Here the aim is to adjust the biaxial strain in the (0001) plane until the mean nearest-neighbour distance of AlGaIn2N4 (P3m1) comes within 0.001 Å of 1.991 Å. Each run is a calculation with MACE-MPA-0 in MACE. The calculations can be carried out only at the following settings: -1.6, -0.8, 0, +0.8 and +1.6 %.

We begin at -1.6 % and obtain 1.986 Å. The value so far is too low. We know that stretching a crystal usually moves its atoms apart, so the next setting to try is 0 %. It gives 1.997 Å.

If we draw a straight line through the last two runs, it meets the target at roughly -0.87 %. We therefore take the nearest available setting, -0.8 %, and obtain 1.991 Å. The value agrees with the target of 1.991 Å within the tolerance, which concludes the search after three runs.